# Which biaxial strain in the (0001) plane gives Ir3RuO8 (R-3) the density we want

This search looks for the biaxial strain in the (0001) plane that gives Ir3RuO8 (R-3) a density of 11.91 g/cm³, within 0.02 g/cm³. All runs use AM05 in VASP 6.6.1. Only a fixed set of settings is available for runs, namely -2.4, -1.6, -0.8 and 0 %.

The first run, at 0 %, gives 11.67 g/cm³. Running -0.8 % next gives 11.79 g/cm³. The choice of side comes from the fact that stretching a crystal usually lowers its density, and the value before it was too low. From a straight line through the last two points, the target should be at roughly -1.60 %. At -1.6 %, the nearest setting, we get 11.92 g/cm³. That lands within the tolerance, so we are done after three runs.

Below is the complete run log for this search, in the order the runs were made.

```
strain (%)	density (g/cm³)
0	11.67
-0.8	11.79
-1.6	11.92
```